**Crystals of the CdI2 type screened for a given Fermi velocity**

Among 10 crystals of the CdI2 type, one with a Fermi velocity of 2.123 ×10⁵ m/s ± 0.200 ×10⁵ m/s is to be found. MS2 calculations in GPAW are made for one candidate at a time. All structures had been relaxed beforehand, with PBEsol.

The mean atomic mass is already known for each candidate and is listed below.

| candidate | mean atomic mass (u) |
|---|---|
| NiTe2 | 104.6 |
| Ti2Se | 58.2 |
| WMo2 | 125.2 |
| Co2Ir | 103.4 |
| TaMo2 | 124.3 |
| Ti2N | 36.6 |
| Ti2S | 42.6 |
| Ti2O | 37.2 |
| MnCo2 | 57.6 |
| NbMo2 | 94.9 |

The candidates were chosen with the help of a trend seen in earlier results for crystals of the CdI2 type: where the mean atomic mass is higher, the Fermi velocity is mostly higher as well.

1. A first calculation for Co2Ir yields 3.394 ×10⁵ m/s.
2. With the result above the target, NbMo2 is calculated next, as its mean atomic mass of 94.9 u is lower. This yields 5.896 ×10⁵ m/s.
3. With NbMo2, the result moved away from the target instead of toward it. The mean atomic mass is evidently not all that counts, and further candidates are tried. With the result above the target, Ti2N is calculated next, as its mean atomic mass of 36.6 u is lower. This yields 2.263 ×10⁵ m/s.

The target of 2.123 ×10⁵ m/s is met within the tolerance, so this crystal is the one that was looked for.